Calculations with PBEsol in VASP 6.6.1 are used to find the biaxial strain in the (100) plane at which the density of Si2GeSnC2 (Cm) matches 5.09 g/cm³, with a tolerance of 0.01 g/cm³. Runs were possible at -1.5, -0.75, 0, +0.75 and +1.5 % only, and the discussion below is confined to these settings.

Beginning at 0 %, the first run returns 4.97 g/cm³. At -1.5 %, the calculation gives 5.08 g/cm³. This setting was selected because the preceding value was too low and because stretching a crystal usually lowers its density. This is sufficiently close to the target value of 5.09 g/cm³, and the search ends here.